I looked for the thickness of a hydrogen-capped film with (110) faces at which the band gap of Sn (diamond) comes to 0.56 eV, within 0.06 eV, using PBEsol in SIESTA. We can only run the calculations at 4.6, 6.9, 9.3 and 11.6 Å.

Starting at 11.6 Å gives 0.28 eV.

With the first run at the limit of the range giving a value that was too low, every remaining setting lies on one side of it. Next in line was 6.9 Å, which gave 0.89 eV.

With the target between the results at 6.9 Å and 11.6 Å, the next setting is 9.3 Å, giving 0.52 eV.

The result is within the tolerance. The search is finished after three runs.